Search over share of Ti replaced by Hf for a target formation energy in Ti3Nb2C2N3 (Imm2)

At which share of Ti replaced by Hf does the formation energy of Ti3Nb2C2N3 (Imm2) come to −1.229 eV/atom, within 0.003 eV/atom? The question was answered with PET-OMat-S calculations carried out in UPET 0.3.1. Runs are available at 0, 33.3, 66.7 and 100 % and at no other settings, which means the setting in question can only be one of these.

The initial run is made at 33.3 % and gives −1.168 eV/atom. This is too high, and since one run alone does not show which way to go, a second run is made at 66.7 %, giving −1.205 eV/atom. A linear estimate from the last two results places the target near 88 %. The closest setting available is 100 %, where the value is −1.229 eV/atom. This satisfies the tolerance, and the search is complete.